The target is a mean nearest-neighbour distance of 2.4398 Å for Fe2Co3Pt (P-3m1), within 0.0007 Å. The setting to vary is strain along [0001] under uniaxial stress. Each run uses EAM in LAMMPS 22 Jul 2025. The settings at which a calculation may be performed are restricted to -2.4, -1.2, 0, +1.2 and +2.4 %.

At 0 %, the first run yields 2.4233 Å. So far the result was too low. It is known that stretching a crystal usually moves its atoms apart. That pointed to +1.2 % as the next setting. The run gave 2.4399 Å. The value is close enough to the target. No further runs are needed.